Candidates: 8 crystals of space group P-4m2. Target: a bulk modulus of 51 GPa, within 1 GPa. Method Stillinger-Weber, code LAMMPS, one candidate per run. Previously calculated mean nearest-neighbour distance for each candidate:

| candidate | mean nearest-neighbour distance (Å) |
|---|---|
| Hg6Te5S | 2.7379 |
| Zn3HgSe4 | 2.4825 |
| ZnCdTe2 | 2.6936 |
| Zn6Te5S | 2.5777 |
| CdZnS2 | 2.4021 |
| Hg2TeS | 2.6158 |
| Cd4TeS3 | 2.5706 |
| Cd6Te5S | 2.7457 |

The choice follows a trend seen in earlier results for crystals of space group P-4m2: where the mean nearest-neighbour distance is larger, the bulk modulus is mostly lower.

First calculated: Zn6Te5S, at 62 GPa. The value is above the target, so ZnCdTe2 comes next. Its mean nearest-neighbour distance, 2.6936 Å, is larger, and its result is 48 GPa. The result falls short of the target. Next is a crystal with a smaller mean nearest-neighbour distance, Hg2TeS (2.6158 Å), which gives 51 GPa. The target value 51 GPa is met by this crystal, and the search stops.